The film height of NbSeI2 (single layer) is to be brought to 4.564 Å, within 0.008 Å, by choosing the biaxial strain in its plane. Calculations use PET-MAD-S 1.6 in UPET. Only the settings -2.4, -1.2, 0, +1.2 and +2.4 % are available for calculation.

At 0 %, the first run yields 4.484 Å. This is below the target. Since one run gives no direction, a second is made at +1.2 %. The result is 4.445 Å. A linear estimate gives about -2.5 %. The nearest setting that can be used is -2.4 %. It gives 4.564 Å. The deviation from 4.564 Å is within the tolerance. In total, the search took three runs.